### Target volume per atom for Sc2AlInO6 (R3): scan of pressure

At which pressure does the volume per atom of Sc2AlInO6 (R3) reach 10.96 Å³ within 0.02 Å³? Determined by calculations with r2SCAN in the unnamed plane-wave code. The available settings are limited to 0, 2, 4 and 6 GPa.

At 0 GPa: 11.08 Å³. Current value: too high. Because pressure lowers the volume per atom, the search moves to 2 GPa and obtains 10.97 Å³. The search is complete after two runs, as this result lies within tolerance.